Matching a required ionisation energy within a set of films with (11-20) faces

Among 10 films with (11-20) faces, we look for one whose ionisation energy is 4.53 eV, to within 0.05 eV. Each candidate is calculated in turn with PBE, using Quantum ESPRESSO 7.5. Previous calculations provide the band gap for all candidates. They are shown in the table that follows.

```
candidate,crystal structure,film,band gap (eV)
In2SbP(11-20),R3m,6.7 Å,0.449
In2SbAs(11-20),P3m1,9.1 Å,0.870
ScAlInN3(11-20),P3m1,6.3 Å,0.181
SiSn(11-20),P3m1,"8.5 Å, H-capped",0.905
MnCdSe2(11-20),R3m,6.4 Å,0.334
GaAlN2(11-20),R3m,7.9 Å,1.812
CsGeCl3(11-20),R3m,7.7 Å,3.236
In3As2P(11-20),P3m1,8.6 Å,0.924
CdGeN2(11-20),R3m,8.4 Å,0.201
GaAlP2(11-20),R3m,3.9 Å,2.082
```

In earlier results for films with (11-20) faces, the crystals whose band gap is larger mostly have an ionisation energy that is higher. This trend guides the choice. Starting with In3As2P(11-20), we find an ionisation energy of 5.02 eV. The result lies above the target. We therefore turn to a crystal with a smaller band gap, namely ScAlInN3(11-20) (0.181 eV), and obtain 4.50 eV. This crystal is therefore the one we were looking for.